The question was which of 8 crystals of space group P3m1 that contain tellurium had a lattice parameter a of 4.525 Å, within 0.030 Å. The lattice parameter a was calculated for one candidate at a time with PBE+D3(BJ) in CP2K 2026.2.

The following table lists the known mean atomic mass of each candidate.

| candidate | mean atomic mass (u) |
|---|---|
| LiBTe2 | 68.24 |
| Hg3Te2Se | 155.99 |
| Cu6TeSe3S2 | 67.49 |
| Al4Te2SeS | 59.27 |
| ZnHgTeSe | 118.14 |
| ZnCdHgTe3 | 126.86 |
| Zn3Te2Se | 88.39 |
| Cd3Te2Se | 111.90 |

Earlier results for crystals of space group P3m1 that contain tellurium showed that those with a higher mean atomic mass mostly had a larger lattice parameter a, and this guided the choice of candidates.

For the first candidate, Al4Te2SeS, the calculation gave a lattice parameter a of 3.860 Å. Since the result was too low, the next candidate was chosen with a higher mean atomic mass. This was ZnCdHgTe3 (126.86 u), which gave 4.525 Å. It was thus the crystal the search had aimed at, and no further candidates were examined.